The aim is to find the pressure at which the band gap of CdCu4HgSn2Te8 (Amm2) reaches 0.636 eV, within 0.010 eV. This is determined by a series of HSE06 calculations in VASP. Prior to these calculations, all structures were relaxed with r2SCAN. Calculations are available only at the following settings: 0, 2, 4 and 8 GPa.

At 0 GPa, the initial calculation yields 0.419 eV. The first run used the extreme setting, and the value it gave is too low. Only settings on one side of the range remain, so 2 GPa is tried next. It gives 0.484 eV.

A linear estimate from the two latest runs gives approximately 6.7 GPa. The nearest available setting is 8 GPa, where the result is 0.637 eV. This is within the tolerance around the target, and no further runs are needed. The search required three runs in total.